## In search of the right strain along [1-100] under uniaxial stress: the transverse strain of NbN (NiAs type)

Calculations with CHGNet 0.3.0, performed in the chgnet package, are used to locate the strain along [1-100] under uniaxial stress at which NbN (NiAs type) has a transverse strain of 0.656 %, within 0.060 %. Calculations are available only at the following settings: -1.5, -0.75, +0.75 and +1.5 %.

The search begins at +1.5 %, where the result is -0.576 %. It is well established that a crystal that is stretched in one direction usually shrinks across it. As the current result was too low, the setting +0.75 % was the sensible next choice, and it returned -0.282 %. On a linear estimate from the last two runs, the target lies near -1.64 %. The nearest setting on offer is -1.5 %, with a result of 0.637 %. This meets the target within the tolerance, and three runs were needed in all.